# A target band gap among crystals that contain indium

The task: find, among 12 crystals that contain indium, a crystal whose band gap is 1.75 eV within 0.04 eV. We run PBE0@PBE in GPAW 26.7.0, one candidate at a time. The atoms sit where a prior PBE+D3(BJ) relaxation put them. Listed below is the known mean atomic mass for each of the candidates.

| candidate | structure | mean atomic mass (u) |
|---|---|---|
| Ga3InTe4 | P3m1 | 104.30 |
| GaInSeS | Cm | 73.89 |
| In6Se5S | Cm | 92.99 |
| GaInSe2 | P6_3mc | 85.62 |
| InSe | C2/m | 96.90 |
| LiInP2O6 | C2 | 27.97 |
| Al2Ga5InSe8 | P3m1 | 71.82 |
| InTeI | P2_1/c | 123.11 |
| In2SeS | P3m1 | 85.17 |
| GaIn3Se4 | Pm | 91.26 |
| GaIn3Te2Se2 | Cm | 103.42 |
| In4TeSe2S | Pm | 97.11 |

Among crystals that contain indium, a higher mean atomic mass has mostly gone with a smaller band gap in earlier results. That guides which candidate we try. We start with In2SeS: 1.83 eV. Too high. We move to a higher mean atomic mass and take GaIn3Se4, with 91.26 u, which gives 1.61 eV. Fit a straight line to the last two results and the target falls at a mean atomic mass of roughly 87.38 u. We take GaInSe2, with 85.62 u, and get 1.77 eV. So this crystal is the one we were looking for.